Finding the biaxial strain in the (001) plane that gives InCo2Ni (I4/mmm) a chosen mean nearest-neighbour distance

For InCo2Ni (I4/mmm), the question is at which biaxial strain in the (001) plane the mean nearest-neighbour distance reaches 2.588 Å, within 0.003 Å. Calculations with PBE in GPAW answer it one run at a time. Only the following settings can be computed: -1.2, 0, +1.2 and +2.4 %.

A first calculation at 0 % yields 2.618 Å. It is known that stretching a crystal usually moves its atoms apart. Because the result obtained so far is too high, the next run uses -1.2 %, and it yields 2.587 Å.

With this, the target of 2.588 Å is met within the tolerance, and no further runs are needed. If we interpolate between the runs, the setting for exactly 2.588 Å comes out at about -1.16 %.